This section describes a search over 10 crystals that contain germanium. The target is a maximum zone-centre phonon frequency without LO shift of 916.51 cm⁻¹, with a tolerance of 10.00 cm⁻¹, and each maximum zone-centre phonon frequency without LO shift is computed with PET-OMat-S in UPET, one candidate at a time.

We start from results that are already available. Earlier calculations give the following values of mean nearest-neighbour distance for the candidates.

| candidate | mean nearest-neighbour distance (Å) |
|---|---|
| ZrSi4GeN8 (I-4) | 1.777 |
| Si5Ge7 (P3m1) | 2.420 |
| Ge4TeSe2S (P4/mmm) | 2.770 |
| MnRu3Ge4 (R3) | 2.463 |
| TlIr2Ge2 (P-3m1) | 2.506 |
| SiGe3 (P2/m) | 2.432 |
| GeSnSeS (R3m) | 2.719 |
| TiNiGePb (Pmn2_1) | 2.626 |
| CoPtSiGe (P2_1/m) | 2.370 |
| Ge2TeSe (Cm) | 2.723 |

In crystals that contain germanium, as earlier results show, the maximum zone-centre phonon frequency without LO shift mostly decreases as the mean nearest-neighbour distance becomes larger. This served as our guide in the search.

Our first candidate, TiNiGePb, gives a maximum zone-centre phonon frequency without LO shift of 282.07 cm⁻¹. Too low, so we move to a smaller mean nearest-neighbour distance. The candidate ZrSi4GeN8 has 1.777 Å and gives 911.19 cm⁻¹. This is within the tolerance of the target value, so this crystal is the one we wanted and no further candidates need to be checked.